# Pressure as a handle on the volume per atom of Sr2MgReO6 (Fm-3m)

Let's find, for Sr2MgReO6 (Fm-3m), the pressure at which the volume per atom is 11.30 Å³, allowing 0.07 Å³ either way. The calculations are done with PBE in VASP. The runs available to us cover 0, 5, 10 and 20 GPa, and nothing in between.

Our first run is at 0 GPa, and it returns 12.67 Å³.

We are too high at this point. The physics helps here: pressure lowers the volume per atom. So we move to 10 GPa, and that gives 11.87 Å³.

Put a straight line through the last two results and it crosses the target around 17.1 GPa. The closest setting on offer is 20 GPa, which gives 11.27 Å³.

Close enough to 11.30 Å³, and the search ends after three runs.

Now lining up the runs in the order they were made gives the following table.

| pressure (GPa) | volume per atom (Å³) |
|---|---|
| 0 | 12.67 |
| 10 | 11.87 |
| 20 | 11.27 |